Among 10 crystals of space group Cm, we look for one with a formation energy of −3.097 eV/atom, to within 0.100 eV/atom. Candidates are calculated one after another with PBEsol in VASP. The candidates, with their known mean atomic mass:

| candidate | mean atomic mass (u) |
|---|---|
| Zr3Hf3SiC2N3 | 75.27 |
| PtW2Si3 | 107.84 |
| Mg5PbTeSe4S | 67.02 |
| Ag2HgSiSe3O | 87.17 |
| VMoSiGe3 | 65.48 |
| Ge7SnPb4 | 121.33 |
| Sr2ZrHfO6 | 54.09 |
| YSc2InO6 | 38.96 |
| Ta5CrSi3C3 | 89.75 |
| YGaInN3 | 52.58 |

Within crystals of space group Cm, earlier results show that candidates with a higher mean atomic mass mostly have a higher formation energy. The next candidate is chosen accordingly.

1. First candidate: Zr3Hf3SiC2N3, with −1.261 eV/atom.
2. Since the value exceeds the target, we move to a lower mean atomic mass and take YSc2InO6, whose mean atomic mass is 38.96 u. The result is −3.065 eV/atom.

The result is within the tolerance, so this is the crystal that was looked for.